Among 10 crystals that contain arsenic, we seek one whose minimum optical phonon frequency equals 45.89 cm⁻¹ within 3.00 cm⁻¹, evaluating the candidates one after another with PBEsol in GPAW 26.7.0.

Values of the volume per atom from earlier calculations are available for all candidates and appear in the table that follows.

```
candidate      structure  volume per atom (Å³)
AlSbAs2            P-4m2                 27.37
AlBAsN               R3m                 12.41
CsNa2As          Heusler                 28.20
AlIn3As4           P-43m                 26.63
Mg4As2S            P-6m2                 25.96
AlIn2AsN2          I-4m2                 16.75
CaYAsS            P4/mmm                 23.14
AgSn2AsBr2         P-6m2                 26.22
K2Ca2BiAs           P4mm                 36.07
ZnAuAs      half-Heusler                 19.10
```

Among crystals that contain arsenic, a larger volume per atom has mostly gone with a lower minimum optical phonon frequency in earlier results, which helped direct the search.

The first calculation, for ZnAuAs, yields 71.60 cm⁻¹.

To bring the result down, we choose a crystal with a larger volume per atom, CaYAsS at 23.14 Å³, which gives 107.28 cm⁻¹.

The result for CaYAsS runs against the rule of thumb and away from the target, indicating that the volume per atom does not fully determine it. The search proceeds. Since the result lies above the target, we turn to a crystal with a larger volume per atom, namely K2Ca2BiAs (36.07 Å³), which yields 43.80 cm⁻¹.

Since this result lies within the tolerance, the crystal is the one sought, and no further candidates were needed.